This section searches for the thickness of a film with (001) faces at which KF (rock salt) has a minimum direct gap of 6.726 eV, within 0.002 eV. The runs use HSE06 in VASP 6.6.1. For the crystal structures, a prior relaxation with PBEsol was used. Results are available for 5.3, 10.6, 16 and 21.3 Å, and nowhere in between.

At 10.6 Å, the starting run gives 6.723 eV. At this point the value is too low. To find out which way to go, a run at 16 Å is added, and it gives 6.727 eV. This is within the tolerance, so the search ends here.